Finding among crystals of space group Ama2 a crystal with a given longitudinal speed of sound

To find which of 15 crystals of space group Ama2 reaches a longitudinal speed of sound of 4.18 km/s within 0.09 km/s, the candidates are calculated in turn with PET-OMat-S in UPET.

Earlier calculations provide the volume per atom for every candidate, as shown in the following table.

```
candidate      volume per atom (Å³)
CdCu2SiS4                     20.54
NbV2Ga                        15.07
Mn2FeGe                       12.09
CuAgHgGeTe4                   31.58
MgZnCd2Te4                    34.12
Zn2GeSnAs4                    25.06
LaZnCo2Ni2                    14.95
TaW2Mo                        16.85
CdAg2SnTe2Se2                 32.18
ZnIn2S4                       25.04
Ni2CuSn                       13.33
Hf3TaSiGe                     18.36
NbV2In                        16.74
NbV2Al                        15.21
BeCu2SnSe4                    22.21
```

The choice of candidates is guided by earlier results for crystals of space group Ama2: there, a larger volume per atom mostly comes with a lower longitudinal speed of sound.

Starting with Mn2FeGe, the calculated longitudinal speed of sound is 5.20 km/s. The result is above the target. The search therefore moves to a crystal with a larger volume per atom, BeCu2SnSe4 (22.21 Å³), which gives 3.87 km/s. By a straight line through the two latest results, the target lies near a volume per atom of 19.85 Å³. So next is CdCu2SiS4, at 20.54 Å³: 4.22 km/s. This crystal is the one that was looked for, so the search ends here.